Calculations with PBEsol in VASP were used to find the pressure at which the density of InAuO (Cmme) is 10.788 g/cm³, within 0.080 g/cm³. The setting can only take the values 0, 3, 6 and 9 GPa.

A first run at 0 GPa yields 9.210 g/cm³. Current result: too low. Pressure raises the density, so the correction points one way, and 3 GPa is the next run. It gives 9.866 g/cm³.

A straight-line estimate through the last two runs gives about 7.2 GPa. Running the nearest setting, 6 GPa, yields 10.353 g/cm³. From a linear estimate the target lies at about 8.7 GPa, so next is 9 GPa, the closest available. It gives 10.756 g/cm³. That is close enough to 10.788 g/cm³ to be within the tolerance, so no further runs are needed.